For Nb2O5 (Cmmm), the task is to locate the strain along [100] under uniaxial stress that gives a volume per atom of 13.675 Å³, with a tolerance of 0.006 Å³. The runs are done with PBEsol in VASP. We cannot choose the setting freely, because runs are possible only at -0.8, 0, +0.8 and +1.6 %.

The first run, at 0 %, gives 13.716 Å³.

Our current result is too high. We know from physics that stretching a crystal usually gives it more volume. This points to −0.8 % as the next setting, and the calculation gives 13.675 Å³. This result is close enough to the target of 13.675 Å³, and the search stops after two runs.